Finding the biaxial strain in the (110) plane that gives TiRu (CsCl type) a desired volume per atom

We next determine the biaxial strain in the (110) plane that gives TiRu (CsCl type) a volume per atom of 14.1 Å³, within 0.1 Å³, through a series of r2SCAN calculations in the unnamed code. Runs are available at -1.6, -0.8, 0, +0.8 and +1.6 % and at no other settings.

A first run at +1.6 % returns 14.7 Å³. The value so far is too high. Since stretching a crystal usually gives it more volume, the next run moved to +0.8 %, which gave 14.6 Å³. The result moved toward the target without reaching it, so the next run goes further, to 0 %. It yields 14.4 Å³.

The last step went the right way but not far enough, so we continued to -0.8 %. This gives 14.3 Å³. Following a straight line through the two most recent runs, we expect the target around -2.40 %. At -1.6 %, the nearest available setting, we obtain 14.1 Å³. This is close enough to 14.1 Å³ to satisfy the tolerance, and the search stops at this point.